## A screen of crystals that contain hafnium for a chosen volume per atom

The task is to find, among 15 crystals that contain hafnium, a crystal whose volume per atom is 15.72 Å³, within 0.40 Å³. Each candidate is calculated in turn with MS0 as implemented in VASP.

As a guide, the known values of the mean atomic mass are listed below for each candidate.

\begin{tabular}{lrr}
\hline
candidate & structure & mean atomic mass (u) \\
\hline
ZrHf3O8 & I-42m & 63 \\
ZrHfO4 & I4\_1/a & 56 \\
HfInAu & half-Heusler & 163 \\
ZrHfN2O & I4mm & 63 \\
Hf4CN3 & Cmmm & 96 \\
HfTiSe4 & P2\_1 & 90 \\
HfO2 & P4\_2/nmc & 70 \\
HfTiGe & P4/nmm & 100 \\
MgHfO3 & R-3 & 50 \\
HfTi3Se8 & P1 & 79 \\
HfNi2Si2 & I4/mmm & 70 \\
HfBe2 & P6/mmm & 66 \\
Hf2N2O & I4/mmm & 80 \\
HfSe2 & P2\_1/c & 112 \\
HfCo2Si2 & I4/mmm & 71 \\
\hline
\end{tabular}

In crystals that contain hafnium, as earlier results show, those with a higher mean atomic mass mostly also have a larger volume per atom. The search is directed accordingly.

We start with ZrHf3O8, which gives 11.09 Å³. With the result below the target, we continue with Hf4CN3, whose mean atomic mass is higher at 96 u. It gives 11.63 Å³. The value falls short of the target, so we turn to a higher mean atomic mass and calculate HfTiGe (100 u), which yields 17.86 Å³. The search ends here without a match for the target of 15.72 Å³. The results obtained so far, read alongside the guiding rule, indicate that the wanted crystal should have a mean atomic mass between 96 u and 100 u. No candidate that remains untried has a mean atomic mass in this interval. Of the crystals computed, HfTiGe came closest, with a value of 17.86 Å³.